Calculations with GFN1-xTB in tblite 0.8.0 are carried out at several values of the strain along [11-20] under uniaxial stress until the uniaxial stress of W3MoSe6S2 (P3m1) lies within 0.400 GPa of 2.084 GPa. The settings open to calculation are restricted to -2.4, -1.2, +1.2 and +2.4 %.

The initial run is made at -1.2 % and gives -2.132 GPa.

The last value was too low, and more stretching needs more tensile stress. Accordingly, +2.4 % is tried next and yields 3.667 GPa.

Linear estimation from the last two runs suggests +1.4 %. Taking the nearest available setting, +1.2 %, one obtains 1.931 GPa.

That result lies within the tolerance, and the search is complete.